The task is to find the strain along [010] under uniaxial stress at which the mean nearest-neighbour distance of NbCrSe2S2 (P2/m) reaches 2.4377 Å, within 0.0007 Å. Calculations with rev-vdW-DF2 in VASP 6.6.1 answer this. Calculations are available only at -2.4, -1.2, 0, +1.2 and +2.4 %.

The starting point is 0 %. There the value is 2.4303 Å.

A result that is too low calls for a change of setting. The change is chosen because stretching a crystal usually moves its atoms apart. +2.4 % is taken next. It yields 2.4375 Å.

The target of 2.4377 Å is reached within the tolerance. The search ends after two runs.